Setting the volume per atom of MgSn3O4 (Amm2) through the biaxial strain in the (001) plane

For MgSn3O4 (Amm2), we look for the biaxial strain in the (001) plane giving a volume per atom of 17.54 Å³, accepting results within 0.03 Å³. The calculations use PBE+D3(BJ) in VASP. The permitted settings are fixed at -0.8, 0, +0.8 and +1.6 %, and no other values can be requested.

At 0 %, the initial run yields 17.32 Å³. At this point the result is too low. It is known that stretching a crystal usually gives it more volume, so the search moves to +0.8 %, obtaining 17.48 Å³. This moves towards the target without reaching it. Continuing in the same direction, +1.6 % gives 17.62 Å³. As the neighbouring settings +0.8 % and +1.6 % bracket 17.54 Å³ but both miss the tolerance, the search closes without a result. The nearest value is 17.48 Å³, obtained at +0.8 %, and a straight line between the two results meets the target at approximately +1.14 %.

The following table records each of the runs in turn, from first to last.

| strain (%) | volume per atom (Å³) |
|---|---|
| 0 | 17.32 |
| 0.8 | 17.48 |
| 1.6 | 17.62 |